**Screening crystals that contain selenium by band gap**

Among 13 crystals that contain selenium, we seek one with a band gap of 0.93 eV, allowing a deviation of 0.09 eV. Each candidate is calculated separately with HLE17, using VASP. Structural relaxation was done in a separate, earlier step with PBEsol, and the values here were computed on the resulting structures.

The known mean atomic masses of the candidates are given in the table that follows.

\begin{tabular}{lrr}
\hline
candidate & structure & mean atomic mass (u) \\
\hline
ZnAlSbSe & R3m & 73.27 \\
GaAgSe2 & Cm & 83.88 \\
Cd3TeSeS & P3m1 & 95.98 \\
Pb3TeSeS & P3m1 & 143.37 \\
AlCdSbSe & R3m & 85.03 \\
AlHgSbSe & R3m & 107.08 \\
Zn3PbSe2S2 & Cmm2 & 78.18 \\
MgZn3Se2S2 & Cmm2 & 55.31 \\
Zn3CdSe2S2 & Cmm2 & 66.33 \\
GaAgSe2 & I-42d & 83.88 \\
Ge3TeSeS & Cm & 76.09 \\
Sn3TeSeS & P3m1 & 99.13 \\
Zn3SnSe2S2 & Cmm2 & 67.11 \\
\hline
\end{tabular}

For crystals that contain selenium, earlier results show that the mean atomic mass and the band gap mostly move in opposite directions, with a higher mean atomic mass usually meaning a smaller band gap. This pattern guided which candidates were tried. A first calculation, for Sn3TeSeS, returns 0.26 eV. Being below the target, this calls for a lower mean atomic mass. The next candidate is therefore GaAgSe2 (Cm), whose mean atomic mass of 83.88 u leads to 0.00 eV. The result for GaAgSe2 (Cm) moved away from the target, against the rule of thumb, which shows that the mean atomic mass is not all that matters. The search continues from here. Being below the target, this calls for a lower mean atomic mass. The next candidate is therefore MgZn3Se2S2, whose mean atomic mass of 55.31 u leads to 2.90 eV. According to a linear estimate based on the last two results, a mean atomic mass of about 74.72 u should meet the target. Of the remaining candidates, Ge3TeSeS lies closest at 76.09 u, and the calculation returns 0.90 eV. This crystal is therefore the one the search was looking for, found after four runs.